Finding the strain along [11-20] under uniaxial stress that gives ZnCoTe2 (P-3m1) a wanted volume per atom

The task: find the strain along [11-20] under uniaxial stress at which ZnCoTe2 (P-3m1) has a volume per atom of 19.554 Å³, to within 0.007 Å³. Each run is an AM05 calculation in VASP. Only the settings -1.5, -0.75, 0, +0.75 and +1.5 % are available for runs.

We start at 0 % and get 19.519 Å³. Because stretching a crystal usually gives it more volume, a value that is too low points to +1.5 %. That run gives 19.599 Å³. From the last two runs, a linear estimate puts the target at about +0.66 %. At +0.75 %, the nearest available setting, the result is 19.557 Å³. This is within the tolerance, so the search stops here.

Here are all the runs from this text, in the order they were carried out.

| strain (%) | volume per atom (Å³) |
|---|---|
| 0 | 19.519 |
| 1.5 | 19.599 |
| 0.75 | 19.557 |